Determination of the pressure at which MoB2 (P6/mmm) attains a target lattice parameter a

The aim was to find the pressure for which the lattice parameter a of MoB2 (P6/mmm) equals 2.969 Å to within 0.002 Å. To this end, PBEsol calculations were run with GPAW. For this search, computations are limited to the settings 0, 5, 10, 15 and 20 GPa.

A first calculation was made at 15 GPa, yielding 2.980 Å.

A value that is too high has been obtained up to this point. Since pressure usually shortens the lattice parameters, the setting 20 GPa is selected next, and the result is 2.969 Å. The tolerance is met, and the search is concluded with two runs in total.